Question: which biaxial strain in the (001) plane brings the volume per atom of Ta (bcc) to 18.016 Å³, within 0.030 Å³? Method: spline MEAM in LAMMPS 22 Jul 2025. No setting other than -2, -1, 0, +1 and +2 % is open for a run.

The first calculation is done at 0 %. It gives 18.354 Å³. So far the result is too high. Since stretching a crystal usually gives it more volume, the search moves to -1 %. The value there is 18.199 Å³.

The last two points, joined by a straight line, meet the target at about -2.2 %. The closest setting on offer is -2 %. There the value is 18.037 Å³. That is within the allowed distance from 18.016 Å³. The search is complete.